For CdCl2 (R-3m), the biaxial strain in the (0001) plane is sought at which the minimum direct gap equals 3.46 eV within a tolerance of 0.02 eV. The calculations use PBE+D3(BJ) in CP2K. At settings other than -1.2, 0, +1.2 and +2.4 %, no runs could be done.

At 0 %, the first calculation yields 3.59 eV. This value is too high. Since a single run does not indicate in which direction to proceed, a second run is made at +1.2 %. It gives 3.45 eV.

This lies within the tolerance, and the search ends after two runs. Between the runs, exactly 3.46 eV is reached at an interpolated setting of about +1.11 %.